The question was at which thickness of a film with (100) faces the density of states near the Fermi level of FeNi (C2/m) reached 1.08 states/eV per atom, within 0.01 states/eV per atom. I answered it with calculations using PBE in VASP. Only the settings 4.1, 8.2, 12.3 and 16.4 Å were available for runs, so I could not check anything in between.

At 4.1 Å, the first result was 1.12 states/eV per atom. The result from the first run, made at an end setting, was too high. Because no setting existed past that end, the search could only continue in one direction, and 8.2 Å gave 1.09 states/eV per atom. With that run inside the tolerance, the search was complete after two runs.